Target: mean nearest-neighbour distance of CdCu2SnSe4 (I-42m) equal to 2.4708 Å within 0.0005 Å, varying biaxial strain in the (001) plane. Method r2SCAN, code VASP 6.6.1. The setting can only take the values -0.5, 0, +0.5 and +1 %.

A first run at 0 % yields 2.4719 Å.

The last value is too high, and stretching a crystal usually moves its atoms apart. The next setting is therefore -0.5 %, with a result of 2.4692 Å.

Result: no match. The neighbouring settings -0.5 % and 0 % straddle 2.4708 Å, and neither is within the tolerance. 0 % is nearest, at 2.4719 Å, and a linear estimate between them places the target at about -0.20 %.